For TaNb3N4 (Pmm2), I searched for the biaxial strain in the (001) plane that gives a volume per atom of 10.59 Å³ within 0.01 Å³, using calculations with PET-MAD-S 1.6 in UPET. My calculations are limited to the settings -1.5, -1, -0.5 and 0 %.

I started at −1 % and got 10.52 Å³. Because stretching a crystal usually gives it more volume, and my value was too low, I tried −0.5 % next and obtained 10.59 Å³. That is close enough to the target of 10.59 Å³, and the search ended after two runs.